Using VASP 6.6.1 with r2SCAN+D3(BJ), we look for the biaxial strain in the (100) plane at which the density of NbWS4 (Cm) comes to 5.860 g/cm³, to within 0.020 g/cm³. At settings other than -1, 0, +1 and +2 %, no runs can be done.

The search begins at 0 %, with a result of 6.060 g/cm³. Next is +2 %, chosen because stretching a crystal usually lowers its density and the value so far is too high. It gives 5.859 g/cm³. The target of 5.860 g/cm³ is met within the tolerance, and the search is complete after two runs. Exactly 5.860 g/cm³ would correspond, by interpolation, to about +1.99 %.